For Si5GeN8 (Pm), we search for the biaxial strain in the (001) plane that brings the mean nearest-neighbour distance to 1.732 Å, accepting any result within 0.001 Å. All runs use MACE-MPA-0+D3(BJ) in MACE 0.3.16. Runs are available at -3.6, -2.4, -1.2 and 0 % and at no other settings.

A first calculation at 0 % returns 1.738 Å. The value obtained so far is too high. Since stretching a crystal usually moves its atoms apart, the next run uses -1.2 %, which gives 1.732 Å. With this result inside the tolerance, we stop after two runs.